To find the biaxial strain in the (001) plane that brings the mean nearest-neighbour distance of Ga3InSbN3 (Cm) to 2.0407 Å, within a tolerance of 0.0005 Å, a sequence of SevenNet-l3i5 calculations was run with SevenNet. Calculations are available only at -2.4, -1.2, 0, +1.2 and +2.4 %, so the answer has to be drawn from these settings.

The first run, at +1.2 %, gives 2.0464 Å.

The result so far was too high, and since stretching a crystal usually moves its atoms apart, the next run used 0 %, which gave 2.0433 Å.

The last two results, joined by a straight line, point to a setting of about −1.0 %. The nearest one, −1.2 %, gives 2.0409 Å.

This lies within the tolerance, and the search ended there.

All of the runs mentioned in this section appear in the table below, listed in the order they were performed.

| strain (%) | mean nearest-neighbour distance (Å) |
|---|---|
| 1.2 | 2.0464 |
| 0 | 2.0433 |
| −1.2 | 2.0409 |